We search 8 films that contain gallium for an ionisation energy of 5.41 eV, within 0.05 eV, calculating one candidate at a time with HSE06 in VASP. The calculations start from crystal structures that LDA has already relaxed.

We already know the band gap of each candidate from previous calculations. The values are as follows.

```
candidate          crystal structure    film  band gap (eV)
GaInAsP(11-20)                   R3m   8.1 Å          1.833
AlGaPN(11-20)                   P3m1   8.6 Å          2.076
Ga2S3(100)                      Imm2  12.6 Å          3.090
GaAlAs2(11-20)                   R3m   4.0 Å          2.414
AlGa4As3P2(11-20)                R3m   7.8 Å          1.702
Ga3SbP2(11-20)                  P3m1   7.9 Å          1.473
InGaZnO4(11-20)                  R3m   8.2 Å          3.140
GaAs(110)                       Pa-3  12.2 Å          0.762
```

Earlier results for films that contain gallium show that those with a larger band gap mostly have a higher ionisation energy. We use this to guide the choice.

1. We begin the search with InGaZnO4(11-20) and obtain 7.11 eV.
2. Since the value lies above the target, we move to a smaller band gap and take Ga3SbP2(11-20), at 1.473 eV. It yields 5.33 eV.
3. Joining the last two results with a straight line, we expect the target near a band gap of 1.548 eV. The nearest candidate left is AlGa4As3P2(11-20), with 1.702 eV. It yields 5.57 eV.

The three runs do not produce a match. We expect the wanted crystal to have a band gap between 1.473 eV and 1.702 eV, based on the results so far and the guiding rule, yet no untried candidate falls between these values. The closest result remains 5.33 eV, for Ga3SbP2(11-20).